Question: at which strain along [010] under uniaxial stress does ScTaO4 (Cmmm) reach a transverse strain of 0.133 %, to within 0.030 %? The answer comes from SevenNet-0 calculations run in SevenNet. The available runs cover -2, -1, +1 and +2 %, and nothing in between or beyond.

We start at +2 %, which gives −0.271 %. The value so far is too low. Since a crystal that is stretched in one direction usually shrinks across it, the next setting to try is +1 %, which gives −0.141 %. From the last two runs, a linear estimate gives roughly −1.1 %. The next run is at −1 %, the nearest available, and gives 0.149 %. That result is within the tolerance, which ends the search.